We want to know at what biaxial strain in the (10-10) plane the volume per atom of Zr3O (P6_322) comes to 18.57 Å³, give or take 0.01 Å³. To find out, we run MACE-MPA-0 in MACE. The settings we are able to run are 0, +0.5, +1 and +1.5 %, and no others.

Our starting point is 0 %, with a result of 18.29 Å³.

The result so far is too low. Since stretching a crystal usually gives it more volume, the next run uses +0.5 %, which gives 18.38 Å³.

The linear estimate from the last two runs is about +1.56 %. At +1.5 %, the nearest available setting, we get 18.58 Å³.

This value is close enough to the target, and we stop after three runs.